**Identification of a crystal with a given formation energy among crystals that contain aluminium**

The aim was to identify, among 14 crystals that contain aluminium, a crystal whose formation energy equals -1.91 eV/atom to within 0.10 eV/atom. Calculations at the PBEsol level were run with VASP for one candidate at a time.

The table below gives the mean nearest-neighbour distance of each candidate, as obtained in earlier calculations.

| candidate | structure | mean nearest-neighbour distance (Å) |
|---|---|---|
| Al4AuPd | Cccm | 2.635 |
| Al2SbAs | F-43m | 2.529 |
| AlFeRe2 | Pmmm | 2.509 |
| TiCrAlC | P3m1 | 2.173 |
| AlB2SbP2 | P3m1 | 2.120 |
| Al2In3Sb2P3 | Cm | 2.485 |
| LuMn4Al8 | I4/mmm | 2.549 |
| AlGa4N5 | Imm2 | 1.924 |
| AlIn2Sb3 | Pm | 2.734 |
| Y2AlRuO6 | P4/mmm | 2.016 |
| Y3Ta2Al3O14 | C2 | 1.858 |
| AlGa2SbP2 | P3m1 | 2.401 |
| LaLuAl2O6 | P-3m1 | 1.941 |
| AlIn3O6 | R-3 | 2.034 |

The selection is guided by earlier results for crystals that contain aluminium, in which a larger mean nearest-neighbour distance mostly went with a higher formation energy.

For AlFeRe2, calculated first, the result was 0.04 eV/atom. The value exceeds the target. Accordingly, Y2AlRuO6, whose mean nearest-neighbour distance is smaller at 2.016 Å, was calculated next and yielded -2.57 eV/atom. A linear estimate from the last two results placed the target at a mean nearest-neighbour distance of about 2.141 Å. The nearest candidate left was AlB2SbP2 (2.120 Å), which gave 0.02 eV/atom. A linear estimate from the last two results indicated a mean nearest-neighbour distance of about 2.043 Å. The nearest remaining candidate, AlIn3O6 (2.034 Å), yielded -1.97 eV/atom. The target of -1.91 eV/atom is thus met within the tolerance, and the search is concluded after four runs.